The question: which of 12 crystals that contain hafnium has a formation energy of -0.376 eV/atom, within 0.050 eV/atom? The formation energy is calculated with PET-OMat-S in UPET 0.3.1, one candidate at a time. Earlier calculations give the mean nearest-neighbour distance of each candidate. The table lists these values.

```
candidate,structure,mean nearest-neighbour distance (Å)
ZrHf2C3,I4/mmm,2.32
KLiHfN2,P-4m2,2.25
ZrHf2TaN4,Cmmm,2.24
ZrHf2RuN4,Pmmm,2.22
BaHfPCl,R3m,2.77
HfTi2Nb2C2N3,Imm2,2.19
HfTiV2Mo8,Pmm2,2.74
ZrHfCrN3,P3m1,2.17
HfNb3N4,R-3m,2.23
ZrHf2WN4,P2/m,2.23
Hf3VN4,Pm-3m,2.24
Hf2TaNbSi4,Pmmm,2.63
```

For crystals that contain hafnium, mean nearest-neighbour distance and formation energy tend to rise together. A larger mean nearest-neighbour distance mostly means a higher formation energy. This trend steers the search.

1. The first candidate is ZrHf2C3. Its formation energy comes out as -0.973 eV/atom.
2. The result is too low. Hf2TaNbSi4 has a larger mean nearest-neighbour distance, namely 2.63 Å. It comes out at -0.346 eV/atom.

This is the crystal we wanted. No further candidates are needed.